# Finding the biaxial strain in the (0001) plane that gives CaSi2 (R-3m) a chosen density

I want to find the biaxial strain in the (0001) plane at which CaSi2 (R-3m) has a density of 2.311 g/cm³, within 0.009 g/cm³. For this I use PBE in SIESTA 5.4.2. The runs I have available cover -2.4, -1.2, 0, +1.2 and +2.4 % and nothing in between.

My first calculation is at 0 %. It gives 2.354 g/cm³.

So far the result is too high, and I know that stretching a crystal usually lowers its density. That points me to +2.4 %. It gives 2.265 g/cm³.

A straight line through the last two runs reaches the target at about +1.2 %. The nearest setting available is +1.2 %, which gives 2.309 g/cm³.

This is near enough to 2.311 g/cm³, and the search is finished.